Question: which of 14 crystals of space group Pmm2 has a transverse speed of sound of 2.43 km/s, within 0.07 km/s? The transverse speed of sound is calculated for one candidate at a time, with SevenNet-l3i5 in SevenNet. Listed here: mean nearest-neighbour distance for every candidate, taken from earlier calculations.

| candidate | mean nearest-neighbour distance (Å) |
|---|---|
| Al4SbAsP2 | 2.4514 |
| CuAg5Sn2 | 2.9086 |
| Co2Ni2CuPd3 | 2.5389 |
| Ga4SbAsP2 | 2.4464 |
| Zr2HfTiN4 | 2.2538 |
| HfTiW2Si4 | 2.5892 |
| VWN2 | 2.1228 |
| BaCaZr2O6 | 2.1850 |
| Al4As3P | 2.4291 |
| VWCN | 2.1345 |
| Ti2TaWSi4 | 2.6076 |
| SrTi2PbO6 | 1.9980 |
| CoNiCuPd | 2.4867 |
| In4SbAsP2 | 2.6505 |

Among crystals of space group Pmm2, a larger mean nearest-neighbour distance mostly goes with a lower transverse speed of sound, according to earlier results. The choice follows this.

1. Starting with VWN2, the transverse speed of sound comes out at 2.94 km/s.
2. The result is above target. Next comes Zr2HfTiN4, whose mean nearest-neighbour distance is larger at 2.2538 Å, and it gives 3.89 km/s.
3. The result for Zr2HfTiN4 moved away from the target, against the rule of thumb. So the mean nearest-neighbour distance is not all that counts. Since the value is too high, a crystal with a larger mean nearest-neighbour distance is chosen next. This is In4SbAsP2, with 2.6505 Å, and it gives 2.16 km/s.
4. The last two results, joined by a straight line, point to a mean nearest-neighbour distance of about 2.5886 Å. Taking HfTiW2Si4, at 2.5892 Å, gives 2.27 km/s.
5. On a linear estimate, the required mean nearest-neighbour distance is about 2.5000 Å. The nearest remaining crystal, CoNiCuPd with 2.4867 Å, gives 2.47 km/s.

This is the crystal that was looked for, so the search stops here.